Using r2SCAN in the unnamed plane-wave code, we search for the strain along [110] under uniaxial stress at which the mean nearest-neighbour distance of Cu3AsS4 (P-43m) equals 2.266 Å within 0.001 Å. At present, runs can be done only at -2, -1, 0, +1 and +2 %.

We start at 0 % and obtain 2.274 Å. It is known that stretching a crystal usually moves its atoms apart. With the value too high, the next setting is -1 %, and it gives 2.269 Å. A straight line through the last two results meets the target at about -1.6 %, so we run at the nearest available setting, -2 %, and get 2.265 Å. The target, 2.266 Å, is met within tolerance. Search complete.